Search over 8 crystals of space group Cm for a minimum direct gap of 0.731 eV, within 0.050 eV. Method: revPBE. Program: ABINIT 10.8.3. One candidate per run. Relaxation of the structures was done earlier, with PBE.

Known mean atomic mass for each candidate:

```
candidate,mean atomic mass (u)
Cd3Pb2TeSe4,120
HfGeSn2O8,51
Mg3CdO4,31
MgZn2O3,34
Zr2HfGeO8,47
Zn2Cd3TeSe4,91
ZnPb4Te3S2,134
HfTi2GeO8,40
```

For crystals of space group Cm, earlier results indicate that the minimum direct gap is mostly smaller where the mean atomic mass is higher. The search uses this to decide which candidate to try.

Starting with Mg3CdO4 gives a minimum direct gap of 1.901 eV. This is too high. The next candidate is Zn2Cd3TeSe4, whose mean atomic mass is higher, at 91 u. It gives 0.698 eV. This crystal meets the target. Done.